Screening crystals that contain arsenic for a given band gap

Problem: which of 14 crystals that contain arsenic has a band gap of 0.270 eV within 0.060 eV? The band gap is calculated one candidate at a time with r2SCAN in GPAW.

The mean atomic mass of each candidate is already known and is listed below.

```
candidate,structure,mean atomic mass (u)
NiAs,zinc blende,67
GaInSbAs,I-4m2,95
Ga3As2P,I-4m2,65
GaBSbAs,R3m,69
Ga4Sb3As,Pmm2,90
AlIn2As3,Pm,80
Mg2SiGeAs4,I-4,56
Ta2SbAsO8,P1,57
NaAsIN,R3m,60
In2SbAs,P4mm,107
MnPtAs,P4_2/mmc,108
MgSiAs2,I-42d,51
Al6SbAs5,P3m1,55
Al2BiAs,P3m1,84
```

For crystals that contain arsenic, earlier results indicate that the band gap is mostly smaller where the mean atomic mass is higher. The search uses this as a guide.

Ta2SbAsO8 is calculated first. Its band gap is 2.768 eV. The value is above the target, which calls for a higher mean atomic mass. MnPtAs, at 108 u, gives 0.000 eV. A straight line through the last two results puts the target at a mean atomic mass of about 103 u. Of the crystals left, In2SbAs comes nearest, with 107 u, and gives 0.000 eV. Since the value lies below the target, Ga4Sb3As is chosen for its lower mean atomic mass of 90 u. It yields 0.300 eV. This is the crystal sought. The search is complete after four runs.